Which biaxial strain in the (010) plane brings the mean nearest-neighbour distance of Zr2Hf5N7 (C2/m) to 2.275 Å, give or take 0.001 Å? The answer comes from PBE calculations in GPAW. At present, the runs are limited to -1, 0, +1 and +2 %.

The first run, at 0 %, gives 2.264 Å. So far the result is too low, and stretching a crystal usually moves its atoms apart. This points to +1 % as the next setting. It gives 2.271 Å.

Following a straight line through the last two points, the target should be reached near +1.6 %. At +2 %, the closest available setting, the result is 2.275 Å. Since this lies within the tolerance of the target, no further runs are needed.